The aim was to find which of 9 crystals of space group Fddd had a formation energy of -0.666 eV/atom, within 0.030 eV/atom. The formation energy was calculated for one candidate at a time with PBEsol in SIESTA 5.4.2. Values of the mean nearest-neighbour distance were available from earlier calculations for all candidates. They are collected in the table below.

```
candidate,mean nearest-neighbour distance (Å)
ZrAl2,2.692
TaSi2,2.544
Rb2TaAgS4,2.600
TiSi2,2.528
ZrSn2,2.963
K2TaAgS4,2.572
ZrSb2,3.079
HfSi2,2.624
ZrGa2,2.625
```

Among crystals of space group Fddd, a larger mean nearest-neighbour distance mostly went with a higher formation energy in earlier results, and the search made use of this.

The search started from ZrGa2, which gave -0.363 eV/atom.

Since the value was too high, TiSi2 was calculated next, as its mean nearest-neighbour distance of 2.528 Å was smaller. The result was -0.681 eV/atom.

The value was within the tolerance, so this crystal was taken as the result of the search.